## Search of elemental crystals for a target longitudinal speed of sound

Candidates: 11 elemental crystals. The longitudinal speed of sound of each is calculated in turn with PBE in VASP until one reaches 6.723 km/s within 0.200 km/s. Mean nearest-neighbour distance for each candidate, from earlier calculations:

```
candidate	structure	mean nearest-neighbour distance (Å)
Hf	P6/mmm	2.95
Rh	fcc	2.71
Hf	hcp	3.13
Ir	fcc	2.74
Tc	hcp	2.71
Au	fcc	2.94
Fe	I4/mmm	2.42
Ru	hcp	2.66
Si	diamond	2.37
Si	Cmcm	2.35
Hf	fcc	3.17
```

For elemental crystals, earlier results show that those with a larger mean nearest-neighbour distance mostly have a lower longitudinal speed of sound. The next candidate is chosen on this basis. Starting with Si (Cmcm), the calculated longitudinal speed of sound is 8.154 km/s. Since the value exceeds the target, Ru is chosen next for its larger mean nearest-neighbour distance of 2.66 Å. Result: 6.902 km/s. This crystal is the one sought. The search is complete.